Searching crystals of four elements for a wanted minimum direct gap

This entry searches 13 crystals of four elements for one with a minimum direct gap of 1.98 eV, allowing 0.07 eV. I calculate candidates in turn with PBEsol+D3(BJ), using GPAW 26.7.0. These calculations start from structures relaxed earlier with r2SCAN+D3(BJ). For all candidates the mean atomic mass is known in advance:

\begin{tabular}{lrr}
\hline
candidate & structure & mean atomic mass (u) \\
\hline
AlB4P2N3 & Cm & 17.42 \\
GeSnBi4Se8 & Cm & 118.50 \\
Sn2AsPCl2 & Pm & 69.04 \\
Ga4In4Se7S & P3m1 & 82.69 \\
Al8Te2Se3S3 & Cm & 50.26 \\
GaIn5Se4S2 & Cm & 85.32 \\
Li2MgCdF6 & P4/mmm & 26.46 \\
BiSbTe2Se & Cm & 132.98 \\
Ga8Te2Se3S3 & Cm & 71.63 \\
H13C14S2N2 & P-1 & 8.82 \\
Ga4In2SeS5 & Cm & 62.32 \\
CuBiSCl2 & Cmcm & 75.10 \\
Mg3Bi2S2Cl8 & C2/m & 55.91 \\
\hline
\end{tabular}

For crystals of four elements, those whose mean atomic mass is higher have mostly had a minimum direct gap that is smaller, according to earlier results. That guides which candidate comes next.

First candidate: BiSbTe2Se, with a minimum direct gap of 0.23 eV. The value falls short, so I move to Ga4In4Se7S, where the mean atomic mass is lower (82.69 u). It gives 0.49 eV. That is too low, so the next candidate should have a lower mean atomic mass: Li2MgCdF6, with 26.46 u. It gives 5.00 eV. The last two results, on a straight line, call for a mean atomic mass near 64.11 u. Ga4In2SeS5 comes closest with 62.32 u and gives 0.97 eV. A linear estimate from the last two results gives a mean atomic mass of about 53.33 u. The closest remaining candidate is Mg3Bi2S2Cl8 (55.91 u). Its result is 2.02 eV. That matches the target of 1.98 eV, and the search stops after five runs.